Using MACE-MPA-0 in MACE 0.3.16, we calculate the shear modulus of 9 crystals that contain cobalt one by one until we find a shear modulus of 15.08 GPa within 3.00 GPa.

The table below lists the volume per atom for each candidate, taken from earlier calculations.

```
candidate	volume per atom (Å³)
MnCo5Pd2 (I4/mmm)	12.45
Al4CoNi2Pt (P4/mmm)	12.55
Na2MnCoAs2 (P-4m2)	18.58
TiTaCo2Si2 (Pmn2_1)	13.22
TiCo4Ge (P-6m2)	11.92
MnCoF4 (Cmm2)	13.32
CoAg (P-3m1)	14.74
CoCu5Sn2 (Pmm2)	14.07
Li2CoSnS4 (I-42m)	21.07
```

In earlier work on crystals that contain cobalt, crystals with a larger volume per atom mostly had a lower shear modulus. We rely on this trend, within crystals that contain cobalt, to pick the next candidate. Our first candidate, CoAg, gives 44.26 GPa. The value exceeds the target, so Na2MnCoAs2, with a larger volume per atom of 18.58 Å³, comes next and gives 21.98 GPa. The value exceeds the target. Next is Li2CoSnS4, with a larger volume per atom, namely 21.07 Å³. The calculation gives 16.49 GPa. The search ends here, since this is the crystal we wanted.